## ZrTiPd2Si4 (Pm): biaxial strain in the (001) plane required for a given density

The biaxial strain in the (001) plane is sought at which ZrTiPd2Si4 (Pm) has a density of 6.077 g/cm³ (tolerance 0.005 g/cm³). Runs are done with PET-OMat-S in UPET 0.3.1. Only -1.5, -0.75, 0, +0.75 and +1.5 % are available as settings for the runs.

Run 1 at 0 %: 6.132 g/cm³.

The result so far is too high, and stretching a crystal usually lowers its density. On that basis the search continues with +1.5 %, which returns 6.079 g/cm³.

The search ends here, since the result is close enough to the target. Total: two runs.